### Selection among crystals that contain tantalum by mean nearest-neighbour distance

Which of 15 crystals that contain tantalum has a mean nearest-neighbour distance of 2.743 Å, within 0.030 Å, is determined by calculating the mean nearest-neighbour distance of one candidate at a time with r2SCAN in VASP 6.6.1.

The table below gives the known mean atomic mass of every candidate.

| candidate | structure | mean atomic mass (u) |
|---|---|---|
| TaNb4W2Mo3 | Amm2 | 120.8 |
| Ta2NbWMo2C3N3 | Cm | 75.7 |
| TaFePb2O6 | Fm-3m | 74.7 |
| TaCl4 | P4/mcc | 64.5 |
| TiTa2C3 | P-3m1 | 74.3 |
| TaNb5Al4Mo6 | C2 | 83.1 |
| ScTaPb2O6 | C2/m | 73.6 |
| LaY5Ta2O14 | C2/m | 53.2 |
| CaTa2O6 | Fm-3m | 55.3 |
| KTaO2 | P6_3/mmc | 63.0 |
| ZrTa2NbN4 | Cmmm | 75.3 |
| Ta3Ge2PbC2 | Cmm2 | 114.9 |
| Rb3TaO8 | I-42m | 47.1 |
| TaWMo3 | Cm | 130.5 |
| Ta3Cu | Cu3Au type | 151.6 |

Among crystals that contain tantalum, a higher mean atomic mass has in earlier results mostly gone with a larger mean nearest-neighbour distance, and the choice is made accordingly.

Starting with TiTa2C3, the calculated mean nearest-neighbour distance is 2.208 Å. With the value too low, the next choice is TaNb4W2Mo3, whose mean atomic mass of 120.8 u is higher. The calculation gives 2.745 Å. The value is within the tolerance of the target, so this is the crystal that was looked for, and two runs were needed.